The aim here is to find the strain along [111] under uniaxial stress at which the mean nearest-neighbour distance of BaZrO3 (cubic perovskite) reaches 2.2652 Å within 0.0007 Å, using rigid-ion Morse calculations in LAMMPS 22 Jul 2025. Runs are available at -2.4, -1.2, 0, +1.2 and +2.4 % and at no other settings, which means the setting in question can only be one of these.

Starting at 0 %, the calculation gives 2.2719 Å.

It is known that stretching a crystal usually moves its atoms apart. With the current value too high, this pointed the search toward −1.2 %, and the run there gave 2.2654 Å.

Since the value is within the tolerance, the search ends at this run, having used two runs in total.